PtTe (R-3m): adjusting biaxial strain in the (0001) plane to reach a wanted mean nearest-neighbour distance

At what biaxial strain in the (0001) plane does the mean nearest-neighbour distance of PtTe (R-3m) come to 2.6131 Å, within 0.0020 Å? Calculations with PBE+D3(BJ) in VASP will settle this. It is worth stating the constraint explicitly: the only settings available for runs are -2, -1, 0, +1 and +2 %.

The first calculation is done at +2 %. It gives 2.6233 Å. The value so far is too high. Since stretching a crystal usually moves its atoms apart, the next setting should lie on the side this indicates, and so we take 0 %, which gives 2.6047 Å. A straight line through the last two runs reaches the target at about +0.9 %. The nearest available setting is +1 %, and it gives 2.6134 Å. With 2.6134 Å at +1 %, the target is met. In total we needed three runs.